# Searching films that contain tungsten for a wanted surface energy

The question was which of 11 films that contain tungsten had a surface energy of 2.5 J/m², within 0.1 J/m². We calculated the surface energy one candidate at a time, with PET-OMAD-S in UPET.

The table shows the mean nearest-neighbour distance of the candidates, as found in earlier calculations.

```
candidate        crystal structure    film  mean nearest-neighbour distance (Å)
HfWO4(100)                    Pmmm   7.6 Å                               1.9485
W2CO(11-20)                   P3m1   8.8 Å                               2.0232
TiW2(010)                     Cmmm  13.5 Å                               2.6658
W3MoSi8(010)                  Cmmm   7.9 Å                               2.5457
VWO4(010)                     Cmmm   6.7 Å                               1.8803
WN(11-20)                  WC type   8.5 Å                               2.1130
W2MoSi4Ge2(010)               Imm2   4.9 Å                               2.4785
TiWC2(10-10)                  R-3m   3.5 Å                               2.0389
WP2(100)                      C2/m   7.4 Å                               2.4082
WC(11-20)                 wurtzite   9.4 Å                               2.0070
CaWO4(001)                  I4_1/a  11.5 Å                               1.8894
```

Earlier results for films that contain tungsten showed a pattern. Those with a larger mean nearest-neighbour distance mostly had a higher surface energy. This guided the choice.

First came VWO4(010). Its surface energy was 0.9 J/m². The value fell short, so we moved to a larger mean nearest-neighbour distance. WP2(100), at 2.4082 Å, gave 1.7 J/m². This was too low. We picked TiW2(010), with a larger mean nearest-neighbour distance of 2.6658 Å. The result was 2.7 J/m². A straight line through the last two results put the target at a mean nearest-neighbour distance of about 2.6143 Å. Of the crystals left, W3MoSi8(010) came nearest, with 2.5457 Å. It gave 2.5 J/m². That result lay within the tolerance. This was the crystal looked for, found after four runs.